### Crystals of space group Pm-3m: search for a prescribed Debye temperature

This section describes a search among 11 crystals of space group Pm-3m for one whose Debye temperature equals 494 K, within 10 K. Each candidate is calculated individually with MACE-MPA-0 in MACE. For all candidates, the mean atomic mass is available in advance. The values are as follows.

| candidate | mean atomic mass (u) |
|---|---|
| Hf3TiN4 | 80 |
| Pb4Se3S | 137 |
| MgNi3C | 42 |
| Ge4Se3S | 70 |
| Sr3NiO4 | 48 |
| Ca3AsN | 42 |
| SnPb3Te4 | 156 |
| Sc4CN3 | 29 |
| SbO | 69 |
| Sn4Se3S | 93 |
| Hf3CrN4 | 80 |

Among crystals of space group Pm-3m, a higher mean atomic mass has mostly been found together with a lower Debye temperature in earlier results, and the search is directed accordingly. The first candidate is Sn4Se3S, whose Debye temperature comes out as 208 K. Since the result falls short of the target, the next candidate should have a lower mean atomic mass. Sc4CN3, at 29 u, is selected and yields 816 K. From the last two results, a linear estimate indicates a mean atomic mass of approximately 63 u. The next candidate is therefore SbO (69 u), with the result 269 K. The straight line through the two latest results reaches the target at a mean atomic mass near 53 u. Sr3NiO4, whose mean atomic mass of 48 u is the closest among those left, gives 458 K. Being below the target, this result points to a crystal with a lower mean atomic mass. MgNi3C, whose mean atomic mass is 42 u, gives 492 K. This is the crystal that was sought, and the search concludes here.